The aim is to find the strain along [0001] under uniaxial stress at which TiSiC2 (P6_3mc) has a mean nearest-neighbour distance of 1.9253 Å, within 0.0020 Å. Method: PBE in VASP 6.6.1. Calculations can be done at -3, -1.5, 0, +1.5 and +3 % and at no other setting.

First run: 0 %, result 1.9403 Å.

So far the result is too high. Because stretching a crystal usually moves its atoms apart, the search moves to -1.5 %, which gives 1.9316 Å.

The last two results, joined by a straight line, hit the target at about -2.6 %. A run at -3 %, the nearest setting, gives 1.9240 Å.

This meets the target of 1.9253 Å within the tolerance, and the search ends after three runs.